## Finding a target mean nearest-neighbour distance among crystals of space group Cmmm

Candidates are 13 crystals of space group Cmmm. Want mean nearest-neighbour distance at 3.06 Å, within 0.04 Å. TM in VASP, one at a time.

Mean atomic mass for all candidates, known beforehand:

\begin{tabular}{lr}
\hline
candidate & mean atomic mass (u) \\
\hline
LaWO4 & 64.5 \\
Ti4CN & 36.2 \\
Si3GeO8 & 23.7 \\
Zr4CN & 65.2 \\
KTaO3 & 53.6 \\
Cu3Ag & 74.6 \\
Zn2CdCo6Si3 & 56.8 \\
Sn4TeSe3 & 104.9 \\
Sc2AlInN4 & 36.0 \\
NiCu3 & 62.3 \\
ZrTaCo4Si4 & 62.0 \\
YSc2InN4 & 43.7 \\
Pb4TeSe3 & 149.2 \\
\hline
\end{tabular}

Earlier results on crystals of space group Cmmm: mean atomic mass and mean nearest-neighbour distance mostly rise together. A higher mean atomic mass usually means a larger mean nearest-neighbour distance. This guides which candidate to try.

First calculation, Sc2AlInN4: 2.17 Å. Under target, so higher mean atomic mass next. Candidate Sn4TeSe3, mean atomic mass 104.9 u. Result: 2.99 Å. Too low a result points to a higher mean atomic mass, and Pb4TeSe3, at 149.2 u, is calculated next, yielding 3.08 Å. So this crystal meets the target of 3.06 Å. Search finished after three runs.